Locating the shear strain between [100] and [001] that gives Sb4Te5S (Pm) a chosen mean nearest-neighbour distance

Calculations with PBE+D3(BJ), run in VASP, are used to find the shear strain between [100] and [001] at which Sb4Te5S (Pm) has a mean nearest-neighbour distance of 2.9045 Å to within 0.0006 Å. The available settings are limited to 0, +1.2, +2.4 and +3.6 %.

First run: 2.9127 Å at 0 %. An extreme setting was tried first and gave too high a value. The remaining options all lie on one side, so +1.2 % comes next: 2.9092 Å. A straight line through the last two runs reaches the target at about +2.8 %. The nearest available setting is +2.4 %, which gives 2.9056 Å. The last step went the right way but not far enough, so the next run is at +3.6 %. It gives 2.9026 Å. Neither +2.4 % nor +3.6 %, adjacent among the available settings, lands within the tolerance of the target value, though 2.9045 Å lies between their results. Closest: +2.4 %, giving 2.9056 Å. Interpolating linearly gives roughly +2.8 %.